Ag3Sb (Pmm2): the biaxial strain in the (100) plane required for a given strain normal to the plane

The biaxial strain in the (100) plane at which the strain normal to the plane of Ag3Sb (Pmm2) reaches -1.1 %, within 0.3 %, was determined by calculations with r2SCAN in VASP. Only -2, -1, +1 and +2 % are available as settings for these runs.

The search was started at -2 %, where 3.4 % was obtained. So far the value is too high. The next setting, +1 %, was picked on the side indicated by the fact that a crystal that is stretched in a plane usually gets thinner across it, and it gave -1.2 %. The target of -1.1 % is met within the tolerance, so no further runs were needed. Exactly -1.1 % would be obtained at about +0.93 %, as estimated by interpolation between the runs.